**Finding a crystal with a chosen band gap among crystals of four elements**

In this example we had 10 crystals of four elements and wanted to find one with a band gap of 2.62 eV, within 0.20 eV. We calculated the band gap with PBEsol0 in VASP, one candidate at a time. All structures had been relaxed with r2SCAN before we ran the calculations described here.

Before starting, we collected the known mean atomic mass of each candidate in a table.

```
candidate    structure  mean atomic mass (u)
YScAl4N6            Cm                  27.2
YScGaN3           Imm2                  40.9
ZrTi2Pb3O9        Pmm2                  63.5
AlGa2In2Sb5       C222                 100.5
CdHgTeSe           R3m                 129.9
Mg3FeSi2O8      Pmc2_1                  22.4
La2YAlO6         P-6m2                  49.0
Ba2TiSnO6        Fm-3m                  53.7
Cd4Pb2Se3S3       P3m1                  99.8
Sr2ScTaO6       P4/mmm                  49.7
```

Our choice was guided by earlier results for crystals of four elements. In those, a higher mean atomic mass had mostly come with a smaller band gap.

We began with La2YAlO6 and obtained a band gap of 5.60 eV. The last value was too high, so we looked for a higher mean atomic mass. With 100.5 u, AlGa2In2Sb5 fit, and it gave 1.19 eV. The last value was too low, so we looked for a lower mean atomic mass. With 63.5 u, ZrTi2Pb3O9 fit, and it gave 4.07 eV. We were above the target. Following the rule of thumb, we tried Cd4Pb2Se3S3, whose mean atomic mass of 99.8 u is higher. The result was 2.58 eV. This was the crystal we had been looking for, so the search stopped here.